I now ask what pressure brings the band gap of ScGe3H3O6 (R3m) to 3.54 eV, allowing a tolerance of 0.02 eV. To find out, I carried out a series of PBE0 calculations in VASP. The geometries come from an earlier relaxation with r2SCAN. The available data are limited to the settings 0, 1.5, 3 and 6 GPa.

I started the search at 0 GPa, where the value comes out as 3.76 eV.

I began at one end of the range of settings, and the result there was too high. All remaining candidates lie on the opposite side, so the second run uses 3 GPa. It gives 3.54 eV. This meets the target of 3.54 eV within the tolerance, which concludes the search.